Goal: find the biaxial strain in the (0001) plane at which the density of NbW3S8 (P-6m2) reaches 7.226 g/cm³, within 0.020 g/cm³. Calculations with PBE+D3(BJ) in VASP. Runs are possible only at -3, -2, -1 and 0 %.

First run at 0 % gives 7.058 g/cm³. Current result: too low. Because stretching a crystal usually lowers its density, -1 % is the setting to try next. The run gives 7.181 g/cm³. Still short of the target. Further on, at -2 %: 7.305 g/cm³. The target of 7.226 g/cm³ is bracketed by the neighbouring settings -2 % and -1 %, yet both results miss the tolerance. The nearer one is -1 %, giving 7.181 g/cm³. A straight line between them reaches 7.226 g/cm³ at about -1.4 %. No available setting meets the target.